This section finds the biaxial strain in the (10-10) plane at which CdS (P6_3mc) has a volume per atom of 25.18 Å³, within 0.03 Å³. The runs use Stillinger-Weber in LAMMPS 22 Jul 2025. The available runs are limited to 0, +0.5, +1 and +1.5 %.

A first run is made at 0 %. The result is 24.83 Å³.

The next run uses +0.5 % and gives 25.01 Å³. This choice follows from the last result, which was too low, and from the fact that stretching a crystal usually gives it more volume.

A linear estimate from the last two runs puts the target near +0.97 %. The closest available setting is +1 %, which gives 25.19 Å³.

That is within the tolerance, so no further run is needed.